Out of 12 crystals of three elements, we want the one with a formation energy of -1.04 eV/atom, within 0.08 eV/atom. Candidates are calculated in turn with PBEsol, using VASP.

Here is the mean atomic mass of every candidate, which we know beforehand.

```
candidate	mean atomic mass (u)
CaTi2Ga2 (P4/nmm)	55.05
ZrSi5N8 (F-43m)	24.55
LaTi2O6 (I-42m)	36.74
Ga2SbF (R-3m)	70.05
ScNbSi4 (F222)	41.70
Zn2SiO4 (Pbam)	31.83
Au4NCl (I-4m2)	139.56
Mn2TeSe (C222)	79.11
Mn2SO (P-4m2)	39.48
CrReS6 (P4/m)	53.82
Al2Ni3Pt3 (Fmmm)	101.91
In2CdAg5 (I4/mmm)	110.17
```

Earlier results for crystals of three elements show that those with a higher mean atomic mass mostly have a higher formation energy. We use this to choose the next candidate. We start with Ga2SbF: -0.63 eV/atom. That is too high, so the next pick has a lower mean atomic mass: CaTi2Ga2, at 55.05 u. It gives -0.14 eV/atom. CaTi2Ga2 broke the pattern and moved away from the target. Mean atomic mass is only a guide, and we continue the search. Since that is too high, we choose ZrSi5N8, with a lower mean atomic mass of 24.55 u, and obtain -1.09 eV/atom. That matches the target -1.04 eV/atom within the tolerance, so this is the crystal we wanted.